### Using the biaxial strain in the (0001) plane to bring the density of Zn4CdS5 (P3m1) to a wanted value

Problem: at which biaxial strain in the (0001) plane does the density of Zn4CdS5 (P3m1) reach 4.438 g/cm³, within 0.010 g/cm³? We answer this with PBEsol calculations in VASP. Calculations are available only at the following settings: -2, -1, 0, +1 and +2 %.

We begin at 0 % and obtain 4.375 g/cm³.

Recall that stretching a crystal usually lowers its density. The value so far being too low, the next run takes -1 %, and the result is 4.435 g/cm³.

This is within the tolerance, so the search ends.